**Finding the strain along [110] under uniaxial stress at which VAl3 (I4/mmm) reaches a target maximum zone-centre phonon frequency without LO shift**

The maximum zone-centre phonon frequency without LO shift of VAl3 (I4/mmm) depends on the strain along [110] under uniaxial stress. Runs with r2SCAN in the unnamed code are used to find where it comes to 415 cm⁻¹, within 2 cm⁻¹. Runs can only be done at -2.4, -1.6, -0.8 and 0 %. Nothing in between is available.

At 0 %, the first calculation yields 401 cm⁻¹. Run 1 was at an end of the available range. The value was too low. The search continues on the one remaining side. Setting -1.6 % gives 430 cm⁻¹. The linear estimate from the last two runs puts the target near -0.77 %. We run at -0.8 %, the closest setting, and obtain 415 cm⁻¹. This meets the tolerance, which ends the search after three runs.